Which of these 11 crystals that contain aluminium has a minimum direct gap of 6.318 eV, within 0.090 eV? To find out, we calculate the minimum direct gap candidate by candidate, with r2SCAN in VASP 6.6.1. From earlier calculations, the mean nearest-neighbour distance of each candidate is already known. The values are listed below.

```
candidate	structure	mean nearest-neighbour distance (Å)
Al4PN3	Cm	1.956
Al4As3P	Cm	2.416
Al3Ga2In2As7	I-4m2	2.487
Al2O3	Ia-3	1.857
Al2InAs3	P3m1	2.480
Sc4Al3N7	R3m	2.143
Al2GaInN4	R3m	1.923
AlGaIn4Sb2As4	P3m1	2.583
AlCd2AgSe4	I-42m	2.495
Sc5AlInN7	Cm	2.191
AlInO3	R3c	1.930
```

For crystals that contain aluminium, earlier results suggest a simple trend: the mean nearest-neighbour distance and the minimum direct gap tend to move in opposite directions, so a larger mean nearest-neighbour distance mostly means a smaller minimum direct gap. We let this trend guide the search.

We begin with Al4PN3, which gives 0.895 eV. We are below the target, and a crystal with a smaller mean nearest-neighbour distance comes next: Al2O3, at 1.857 Å. Its result is 6.366 eV. That matches the target of 6.318 eV, so this is the crystal we wanted, and the search is complete after two runs.